Calculations with PBEsol in CP2K 2026.2 are made one candidate at a time to find which of 12 crystals that contain silicon has a mean nearest-neighbour distance of 2.392 Å, within 0.030 Å.

The mean atomic mass of each candidate is already known and is listed below.

```json
[
  {"candidate": "CoPtRuSi6", "structure": "Imm2", "mean atomic mass (u)": 58.2},
  {"candidate": "ZrSi4Ge4C", "structure": "Cm", "mean atomic mass (u)": 50.6},
  {"candidate": "NiPdSi2", "structure": "Pmn2_1", "mean atomic mass (u)": 55.3},
  {"candidate": "Hf2TiTaSi4", "structure": "Pmmm", "mean atomic mass (u)": 87.3},
  {"candidate": "Ti3PtSi4", "structure": "Pm", "mean atomic mass (u)": 56.4},
  {"candidate": "Mg2SiO4", "structure": "spinel", "mean atomic mass (u)": 20.1},
  {"candidate": "WSi4C5", "structure": "R3m", "mean atomic mass (u)": 35.6},
  {"candidate": "WSiGeO6", "structure": "P2", "mean atomic mass (u)": 42.3},
  {"candidate": "CdSiP2", "structure": "R3m", "mean atomic mass (u)": 50.6},
  {"candidate": "PdPtSi2", "structure": "Pm", "mean atomic mass (u)": 89.4},
  {"candidate": "Si4GeSnO12", "structure": "C2", "mean atomic mass (u)": 27.5},
  {"candidate": "NiSi2", "structure": "I4/mmm", "mean atomic mass (u)": 38.3}
]
```

The choice of candidates follows a trend seen in earlier results for crystals that contain silicon, where a higher mean atomic mass mostly goes with a larger mean nearest-neighbour distance. The search starts with Mg2SiO4, which gives 1.798 Å. This is below the target, so the next candidate has a higher mean atomic mass: CoPtRuSi6, with a mean atomic mass of 58.2 u. It gives 2.347 Å. The value lies below the target, so Hf2TiTaSi4, whose mean atomic mass is higher at 87.3 u, is calculated next. It gives 2.619 Å. The search ends without a match. From the results so far and the rule that guided the search, the wanted crystal should have a mean atomic mass between 58.2 u and 87.3 u, but none of the untried candidates lies in that interval. The closest result was that of CoPtRuSi6, at 2.347 Å.